Finding the biaxial strain in the (001) plane that gives Al8CuAg3 (C222) a desired mean nearest-neighbour distance

For Al8CuAg3 (C222), we searched for the biaxial strain in the (001) plane that brings the mean nearest-neighbour distance to 2.6246 Å, allowing a deviation of 0.0010 Å, using r2SCAN as implemented in VASP 6.6.1. Runs are available at -1.6, -0.8, 0, +0.8 and +1.6 % and at no other settings.

Beginning at 0 %, we find 2.6147 Å.

The value so far is too low. Since stretching a crystal usually moves its atoms apart, the next run moved to +1.6 %, which gave 2.6240 Å. The result falls within the tolerance, so this setting is the one we keep.